# Search over biaxial strain in the (010) plane for a chosen minimum direct gap of Zn6CdO7 (Imm2)

At which biaxial strain in the (010) plane does the minimum direct gap of Zn6CdO7 (Imm2) reach 0.311 eV, within 0.005 eV? I answer this with PBEsol calculations in VASP. In this workflow I am limited to the settings 0, +0.8, +1.6 and +2.4 %.

At +2.4 %, the first calculation yields 0.241 eV.

Run one was made at the extreme setting and fell short of the target. With the remaining settings all on one side, +0.8 % came next. Its result was 0.309 eV.

With that, the target is met and no further runs are needed.